I want to find the biaxial strain in the (001) plane at which Na2S (antifluorite) has a volume per atom of 22.356 Å³, within 0.020 Å³. For this, I run PBE+D3(BJ) calculations in GPAW 26.7.0. The set of settings I can compute is fixed to -0.5, 0, +0.5 and +1 %, and no other setting can be checked.

I start at 0 %. The result is 22.204 Å³.

So far the value is too low. It is known that stretching a crystal usually gives it more volume. I therefore choose +0.5 % as the next setting and obtain 22.351 Å³.

With this the target is met, and I close the search after two runs.